Out of 13 films with (110) faces, I looked for one with an ionisation energy of 5.221 eV, within 0.100 eV. Each candidate was calculated in turn using r2SCAN in VASP 6.6.1.

Values of the mean nearest-neighbour distance from earlier calculations are available for all the candidates and are listed in the table.

```json
[
  {"candidate": "CsNa2Bi(110)", "crystal structure": "Heusler", "film": "11.5 Å", "mean nearest-neighbour distance (Å)": 3.34},
  {"candidate": "CdSnAs2(110)", "crystal structure": "I-42d", "film": "6.5 Å", "mean nearest-neighbour distance (Å)": 2.60},
  {"candidate": "InAgSe2(110)", "crystal structure": "I-42d", "film": "8.6 Å", "mean nearest-neighbour distance (Å)": 2.56},
  {"candidate": "CuCl(110)", "crystal structure": "zinc blende", "film": "9.4 Å", "mean nearest-neighbour distance (Å)": 2.26},
  {"candidate": "Li2Se(110)", "crystal structure": "antifluorite", "film": "4.3 Å", "mean nearest-neighbour distance (Å)": 2.49},
  {"candidate": "TaNO(110)", "crystal structure": "P2_1/c", "film": "3.5 Å", "mean nearest-neighbour distance (Å)": 1.92},
  {"candidate": "Cs2Te3(110)", "crystal structure": "Cmc2_1", "film": "20.6 Å", "mean nearest-neighbour distance (Å)": 3.21},
  {"candidate": "LuPO4(110)", "crystal structure": "I4_1/amd", "film": "7.2 Å", "mean nearest-neighbour distance (Å)": 1.66},
  {"candidate": "SiGeO4(110)", "crystal structure": "I4_1md", "film": "4.3 Å", "mean nearest-neighbour distance (Å)": 1.73},
  {"candidate": "ZrSnS4(110)", "crystal structure": "Imma", "film": "7.7 Å", "mean nearest-neighbour distance (Å)": 2.44},
  {"candidate": "HgS(110)", "crystal structure": "zinc blende", "film": "10.4 Å", "mean nearest-neighbour distance (Å)": 2.52},
  {"candidate": "AlN(110)", "crystal structure": "zinc blende", "film": "15.5 Å", "mean nearest-neighbour distance (Å)": 1.86},
  {"candidate": "Mg2SeS(110)", "crystal structure": "P4/mmm", "film": "10.6 Å", "mean nearest-neighbour distance (Å)": 2.59}
]
```

The choice of candidates was guided by earlier results for films with (110) faces, in which a larger mean nearest-neighbour distance is mostly accompanied by a lower ionisation energy. The search started with InAgSe2(110), giving an ionisation energy of 5.888 eV. The value is above the target, so the next candidate has a larger mean nearest-neighbour distance. This is CdSnAs2(110) (2.60 Å), which gives 5.205 eV. This is within the tolerance, so this crystal is the one that was being looked for.